### Finding the biaxial strain in the (0001) plane at which AlGa4InP6 (R3) reaches the wanted volume per atom

We want to know at which biaxial strain in the (0001) plane the volume per atom of AlGa4InP6 (R3) comes to 20.6 Å³, give or take 0.1 Å³. The calculations were done with PBEsol in the unnamed code. Keep in mind that we can run it at -2, -1, 0, +1 and +2 %, and at no other setting.

Starting at -2 %, the result was 20.3 Å³.

Up to now the value is too low. It is known that stretching a crystal usually gives it more volume. Following that, the search moves on to -1 %, where the result is 20.6 Å³.

This result is close enough to 20.6 Å³, so no further runs are needed. The search took two runs in total.